Our question is which of 11 films with (100) faces that contain sulfur has a minimum direct gap equal to 2.029 eV, within a tolerance of 0.050 eV. We answer it by calculating one candidate at a time, with PBE in Quantum ESPRESSO 7.5. We start from earlier calculations, which provide the mean nearest-neighbour distance of each candidate. The following table summarizes them.

| candidate | crystal structure | film | mean nearest-neighbour distance (Å) |
|---|---|---|---|
| Zn5Se3S2(100) | I-4m2 | 4.0 Å | 2.326 |
| Zn2CdS3(100) | I-4m2 | 3.9 Å | 2.306 |
| Pb5SeS4(100) | C2/m | 18.5 Å | 2.851 |
| BaS2(100) | Cmmm | 8.6 Å | 2.439 |
| Zn4CdS5(100) | I-4m2 | 5.9 Å | 2.332 |
| Zn5TeSe2S2(100) | I-4m2 | 8.1 Å | 2.394 |
| CdHgS2(100) | Pmn2_1 | 6.3 Å | 2.495 |
| Ba4In2Te2S5(100) | P4/mbm | 4.2 Å | 2.753 |
| Pb3SeS2(100) | Imm2 | 8.6 Å | 2.816 |
| Zn5TeS4(100) | I-4m2 | 4.0 Å | 2.300 |
| LaCuSO(100) | P4/nmm | 4.0 Å | 2.291 |

Within films with (100) faces that contain sulfur, earlier results show that the minimum direct gap is mostly smaller when the mean nearest-neighbour distance is larger. This observation guides the choice that follows.

The first candidate is Zn5Se3S2(100), with a calculated minimum direct gap of 2.445 eV. Because this is too high, the next run is for CdHgS2(100), a crystal with a larger mean nearest-neighbour distance (2.495 Å). It yields 1.642 eV. From a straight line through the last two results we estimate a mean nearest-neighbour distance of about 2.414 Å. The best match among the remaining crystals is Zn5TeSe2S2(100) (2.394 Å), for which we find 1.490 eV. The result for Zn5TeSe2S2(100) has moved away from the target, contrary to the rule of thumb. This shows that the mean nearest-neighbour distance is not the only factor that matters. We are below the target, so we look for a smaller mean nearest-neighbour distance. The choice falls on Zn4CdS5(100), with 2.332 Å, which gives 2.001 eV. Since the value lies within the tolerance, this is the crystal we set out to find. In total the search required four runs.